### Searching among crystals of four elements for a given elastic constant C11

Among 13 crystals of four elements, one with an elastic constant C11 of 134.1 GPa, within 10.0 GPa, is sought. Candidates are calculated one at a time with PBE in CP2K. The mean nearest-neighbour distance of the candidates, taken from earlier calculations, is listed below.

| candidate | mean nearest-neighbour distance (Å) |
|---|---|
| InBSbP (R3m) | 2.21 |
| CdSnTeS (R3m) | 2.89 |
| LaSc2S4Cl (P4/mmm) | 2.56 |
| Al3Ga2InP6 (P31m) | 2.40 |
| ZrTiPd2Sn2 (P-4m2) | 2.74 |
| CdHgSeS (P3m1) | 2.62 |
| GaTlAsP (R3m) | 2.48 |
| Sr6BiSbN2 (Fm-3m) | 2.84 |
| YTi2NbO8 (I-4) | 1.91 |
| YSc2InN4 (P4/mmm) | 2.34 |
| ZnHgSiS4 (I-4) | 2.24 |
| Ba2TiTaO6 (Fm-3m) | 2.20 |
| CsRbICl (R3m) | 3.56 |

Among crystals of four elements, a larger mean nearest-neighbour distance mostly goes with lower values of elastic constant C11, according to earlier results. The search uses this. Calculated first, CdHgSeS gives 67.5 GPa. That is too low, so a crystal with a smaller mean nearest-neighbour distance comes next: YSc2InN4, with 2.34 Å. It gives 314.8 GPa. Through the last two results, a straight line meets the target near a mean nearest-neighbour distance of 2.54 Å. LaSc2S4Cl, with 2.56 Å, is closest of those left and gives 90.8 GPa. The last two results, joined by a straight line, suggest a mean nearest-neighbour distance of about 2.52 Å. Among the rest, GaTlAsP (2.48 Å) is nearest. It gives 96.0 GPa. Too low. Moving to a smaller mean nearest-neighbour distance, the next candidate is Al3Ga2InP6 (2.40 Å), which yields 143.0 GPa. The search therefore ends here with the crystal sought.